Target: mean nearest-neighbour distance of 2.5620 Å, within 0.0400 Å, among 11 crystals that contain tin. Method PBE, program SIESTA, one candidate per run. Already available for all candidates is the mean atomic mass:

| candidate | structure | mean atomic mass (u) |
|---|---|---|
| BaSnO2 | P2_1/c | 72 |
| Si3Ge3Sn2 | R3m | 67 |
| SiSn | I2_12_12_1 | 73 |
| WSnO5 | Pm | 55 |
| ScTaSn2O6 | Fm-3m | 56 |
| Sn2Pb2Te2SeS | Pm | 127 |
| CuAg2Sn | Pmm2 | 99 |
| Ni3CuSn2Bi | Cm | 98 |
| Mg2SiSnO6 | R3 | 29 |
| CdAu10Sn | C2 | 183 |
| BaSnO3 | cubic perovskite | 61 |

For crystals that contain tin, a higher mean atomic mass has mostly been found together with a larger mean nearest-neighbour distance in earlier results. The next candidate was selected on this basis. BaSnO3 is calculated first: 2.2816 Å. Below target, hence a candidate with a higher mean atomic mass: Ni3CuSn2Bi (mean atomic mass 98 u) gives 2.5708 Å. The crystal sought is therefore this one. No further candidates were examined.